The target is a band gap of 2.132 eV, within 0.200 eV. The candidates are 16 crystals of space group I-4. They are calculated one after the other with r2SCAN+rVV10 in VASP. All structures come from an earlier relaxation with r2SCAN.

Each candidate's mean atomic mass is already available. The table shows it:

```
candidate   mean atomic mass (u)
SiGeSn2O8                     39
SrMgZrSnO6                    42
AgGeBO4                       36
HfSi2SnO8                     40
W2SiGeO8                      50
Cu2HgSnSe4                    95
Al2CuAuS4                     55
KLaZrSnO6                     48
GaCuHg2S4                     83
HfSnS4                        71
AgPbBO4                       56
AgSiBO4                       30
Hf2SiGeO8                     49
MoSnS4                        57
MgHg4S5                       99
ZnGa2S4                       48
```

We rely on a trend seen in crystals of space group I-4. There, the band gap is mostly smaller when the mean atomic mass is higher. The trend applies only to crystals of space group I-4.

We start with W2SiGeO8, which gives 0.000 eV.

This is too low. The next candidate should have a lower mean atomic mass. AgSiBO4, at 30 u, gives 2.935 eV.

A straight line through the two latest results hits the target at a mean atomic mass of roughly 35 u. The best match left is AgGeBO4 with 36 u. Its value is 2.148 eV.

This crystal meets the target. No further candidates are needed.